Selecting among crystals that contain silver by their density

This page records a search among 11 crystals that contain silver for a density of 9.634 g/cm³ (tolerance 0.100 g/cm³). Each candidate was calculated individually with r2SCAN as implemented in GPAW 26.7.0. The known mean atomic masses of the candidates are as follows.

| candidate | mean atomic mass (u) |
|---|---|
| GaAgHg2Te4 (I-4) | 136.1 |
| MgAg2Au (Heusler) | 109.3 |
| MgCdAg2 (Heusler) | 88.1 |
| Cu2AgSn (Heusler) | 88.4 |
| AgAsO3 (R3m) | 46.2 |
| AlCuAgPd (F-43m) | 76.2 |
| LiAg3Pd2H4 (Amm2) | 54.7 |
| AlAg (Pmma) | 67.4 |
| AgSbSe2 (P4/mmm) | 96.9 |
| In3Ni2Ag (Cmmm) | 95.0 |
| CuAg2Sn (P3m1) | 99.5 |

In earlier results for crystals that contain silver, crystals with a higher mean atomic mass have mostly shown a higher density. This observation is used to choose among the candidates.

The value obtained for In3Ni2Ag, the starting candidate, is 8.434 g/cm³. The value lies below the target. MgAg2Au, whose mean atomic mass is higher at 109.3 u, is therefore calculated next and gives 10.318 g/cm³. Linear estimate from the last two results: a mean atomic mass of about 104.1 u. The closest remaining candidate is CuAg2Sn, at 99.5 u. It gives 9.108 g/cm³. No untried candidate has a mean atomic mass in the range from 99.5 u to 109.3 u, which is where the results so far and the guiding rule place the wanted crystal. The search therefore stops here. The nearest value obtained was 9.108 g/cm³, for CuAg2Sn.